## TaS2 (single layer): setting the work function by changing the share of Ta replaced by Nb

At which share of Ta replaced by Nb does the work function of TaS2 (single layer) reach 5.971 eV, within 0.007 eV? Calculations with PBEsol in the unnamed code answer this. Only the values 0, 25, 50, 75 and 100 % can be sampled in the calculations.

A first run at 50 % yields 6.048 eV. The value is too high. With one run, the direction is not yet known. A second run at 0 % gives 5.970 eV. This value is close enough to the target. The search is complete after two runs.